The goal was to identify which of 11 crystals of space group Pm-3m has an elastic constant C11 of 551.6 GPa to within 20.0 GPa. For this purpose, the elastic constant C11 was calculated with SevenNet-l3i5 in SevenNet, one candidate after another. The candidates and their volume per atom, taken from earlier calculations, are summarised in the following table.

```
candidate,volume per atom (Å³)
Fe4N,10.12
Mg3SnO,16.14
V4CN3,8.79
Ta3AlC,15.48
W3SnC,15.29
Ca3BiN,23.79
Te5S3,26.99
Ti3InN4,10.51
Y4PSe3,23.79
Ca3SnO,22.82
Sr3SnO,27.84
```

The choice of candidates was guided by earlier results for crystals of space group Pm-3m, in which a larger volume per atom mostly goes together with a lower elastic constant C11. For the first candidate, Te5S3, we obtain an elastic constant C11 of 65.5 GPa. As the value lies below the target, the search continued with Ti3InN4, which has a smaller volume per atom of 10.51 Å³ and gives 473.0 GPa. This is below the target, so we turned to a crystal with a smaller volume per atom, namely V4CN3 (8.79 Å³), which gives 560.0 GPa. Its value matches the target of 551.6 GPa within the tolerance, so this is the crystal that was sought.